At which biaxial strain in the (0001) plane does the minimum direct gap of BN (P-6m2) reach 6.5 eV, within 0.1 eV? I answer this with G0W0@PBE calculations in VASP 6.6.1. The crystal structures come from an earlier relaxation with rev-vdW-DF2. I can only run the calculations at -3, -2, -1 and 0 %, so the answer must be picked from these settings.

Starting at 0 %, I obtain 6.1 eV. My first run already used a setting at one end of the range, and its value came out too low. That leaves only settings on one side, so I try −2 % next. It gives 6.3 eV. The direction is right but the step was not large enough. I continue to −3 % and obtain 6.5 eV. The result lies within the tolerance, so I am done after three runs.

The table below lists all the runs I have just described, in the order in which I made them.

\begin{tabular}{lr}
\hline
strain (\%) & minimum direct gap (eV) \\
\hline
0 & 6.1 \\
-2 & 6.3 \\
-3 & 6.5 \\
\hline
\end{tabular}